We want the pressure that brings the mean nearest-neighbour distance of Al6Sb2As3P (P3m1) to 2.45 Å, to within 0.01 Å. Calculations with PBE in VASP 6.6.1 are used to find it. Only the settings 0, 2, 4 and 6 GPa can be used for runs.

Our first setting is 0 GPa. The result is 2.50 Å. So far the result is too high, and pressure usually brings the atoms closer together. The search therefore moves to 4 GPa, on the side that corrects this, and obtains 2.45 Å. With that, the target is reached within the tolerance and the workflow stops.